# Search for a minimum direct gap target among crystals that contain tin

Among 9 crystals that contain tin, a crystal is sought whose minimum direct gap is 1.97 eV ± 0.04 eV. Candidates are calculated one by one with PBE in VASP. The formation energy of each candidate is known from earlier calculations and is listed below.

```
candidate  structure  formation energy (eV/atom)
LiAlSn2P4        I-4                      -0.295
SrHf2SnO6       Pmm2                      -2.958
HfSnS4           I-4                      -0.762
PtSn3S8         R-3m                      -0.380
HfSn3O8         R-3m                      -1.864
NaLaSn2O6      Fm-3m                      -1.996
Al2GeSnO6         R3                      -2.045
ScGaSnO5        P2/m                      -2.309
ZnCdSnO4        Pmma                      -1.409
```

Earlier results for crystals that contain tin show that those with a higher formation energy mostly have a smaller minimum direct gap. This guides the choice of the next candidate.

Calculation begins with ZnCdSnO4, which gives 0.47 eV. The value is below the target, which calls for a lower formation energy. SrHf2SnO6, at -2.958 eV/atom, gives 3.19 eV. From a straight line through the two latest results, the formation energy sought is about -2.263 eV/atom, so ScGaSnO5, whose formation energy of -2.309 eV/atom is nearest among those remaining, is calculated next. It gives 2.09 eV. A straight line through the last two results puts the target at a formation energy of about -2.238 eV/atom. Of the crystals left, Al2GeSnO6 comes nearest, with -2.045 eV/atom, and gives 1.96 eV. The tolerance is met, and this crystal is the one looked for. The search took four runs.